# Maximum zone-centre phonon frequency without LO shift among crystals that contain indium

Goal: among 13 crystals that contain indium, find one with a maximum zone-centre phonon frequency without LO shift of 251.01 cm⁻¹, within 20.00 cm⁻¹. Maximum zone-centre phonon frequency without LO shift is calculated one candidate at a time with SevenNet-l3i5 in SevenNet. Bulk modulus of the candidates, from earlier calculations:

```
candidate    structure  bulk modulus (GPa)
YSc2InN4        I4/mmm              175.65
InCdSbSe           R3m               40.70
GaIn5N6             R3              132.18
AlInS3        P6_3/mmc               79.57
In3SbAs2          P3m1               43.20
InP        zinc blende               64.50
Ga5InAs6          P31m               54.09
NaInSnO4        Pmc2_1               80.69
AlInSe3       P6_3/mmc               59.29
YScInN3           P3m1              179.99
Ga4InSb5            Cm               26.77
MgZrInC          P-6m2               61.50
AlIn4Sb5            Cm               38.42
```

Among crystals that contain indium, earlier results link a higher bulk modulus to a higher maximum zone-centre phonon frequency without LO shift in most cases. The search uses this to pick the next candidate.

1. Starting with MgZrInC, the maximum zone-centre phonon frequency without LO shift comes out as 496.27 cm⁻¹.
2. The result is above target, so Ga4InSb5, with a lower bulk modulus of 26.77 GPa, is next. It gives 181.40 cm⁻¹.
3. Line through the last two results: bulk modulus ≈ 34.45 GPa. Nearest candidate left is AlIn4Sb5 at 38.42 GPa. It gives 259.49 cm⁻¹.

This crystal meets the target within tolerance. The search stops here.